## Finding the strain along [010] under uniaxial stress that gives Al4SbAsP2 (Pmm2) the wanted transverse strain

We want the strain along [010] under uniaxial stress at which Al4SbAsP2 (Pmm2) has a transverse strain of −0.515 %, within 0.050 %. The calculations for this are done with r2SCAN in VASP. For this question, the runs are limited to -2, -1, +1 and +2 %. Other settings cannot be computed here.

At −2 %, the first calculation gives 0.488 %. Our result is too high, so we need to move the setting. We know that a crystal that is stretched in one direction usually shrinks across it. That points us to −1 %, which gives 0.246 %. With a straight line through the two latest results, we expect the target near +2.1 %. The nearest setting we have is +2 %, and there we get −0.496 %. This result is within the tolerance, and we are done after three runs.